For K2NaAlF6 (Fm-3m), the volume per atom depends on the biaxial strain in the (111) plane. Using PBE in VASP, we search for the biaxial strain in the (111) plane that gives 14.37 Å³, within 0.02 Å³. Consider only -0.75, 0, +0.75 and +1.5 %, since runs at any other setting are not possible here.

We begin at 0 % and obtain 14.07 Å³. The value so far is too low. Since stretching a crystal usually gives it more volume, the next setting is +1.5 %. It gives 14.36 Å³. This lies within the tolerance, and the search ends.